Among crystals that contain barium: which crystal has the Debye temperature we need

We have 14 crystals that contain barium to choose from. We want one with a Debye temperature of 428 K, give or take 20 K. Each candidate is calculated in turn with PET-OMat-S in UPET.

From earlier calculations, each candidate has a known mean nearest-neighbour distance. The table collects them.

| candidate | structure | mean nearest-neighbour distance (Å) |
|---|---|---|
| BaHfAl4Au4 | P4mm | 2.681 |
| BaMg2PbSb | Pmm2 | 3.093 |
| BaSiBH | P3m1 | 1.800 |
| BaRuO3 | cubic perovskite | 2.193 |
| Ba2FeTeO6 | Fm-3m | 2.181 |
| BaGa2Te4 | Cccm | 2.803 |
| BaMnBiP | I4/mmm | 2.842 |
| Ba4SnPb3S8 | P1 | 2.841 |
| Ba2ZnTeO6 | Fm-3m | 2.179 |
| BaZrAl2O6 | P4/mmm | 2.017 |
| BaPt2B2 | I4/mmm | 2.436 |
| BaTiO3 | cubic perovskite | 2.184 |
| BaFeAgAs2 | I-4m2 | 2.763 |
| Ba2TiTaO6 | P4/mmm | 2.188 |

Among crystals that contain barium, a larger mean nearest-neighbour distance mostly goes with a lower Debye temperature, according to earlier results. That helps us pick the next candidate.

We start with BaMnBiP. The result is 180 K.

That is too low. So next we pick a crystal with a smaller mean nearest-neighbour distance: Ba2TiTaO6, at 2.188 Å. It gives 503 K.

From the last two results, a straight line points to a mean nearest-neighbour distance of roughly 2.340 Å. We take BaPt2B2, with 2.436 Å, as the closest. It gives 292 K.

The linear estimate from the last two results is a mean nearest-neighbour distance of about 2.276 Å. BaRuO3, at 2.193 Å, is the nearest one left. Its result is 440 K.

The search is over after four runs: this crystal is the one we were looking for.